The target for BaSnO3 (cubic perovskite) is a volume per atom of 14.491 Å³, within 0.050 Å³. The setting to find is the biaxial strain in the (110) plane, and PBEsol calculations in SIESTA are used for it. Only a fixed set of settings can be run here: -2.4, -1.2, 0, +1.2 and +2.4 %.

At 0 %, the result is 14.341 Å³. So far the result is too low. We know that stretching a crystal usually gives it more volume. That points to +1.2 %, which gives 14.592 Å³. No setting meets the target. 0 % and +1.2 % are neighbours, and 14.491 Å³ lies between their results, but neither is within the tolerance. The closest is +1.2 %, at 14.592 Å³. A straight line between the two reaches 14.491 Å³ at about +0.7 %.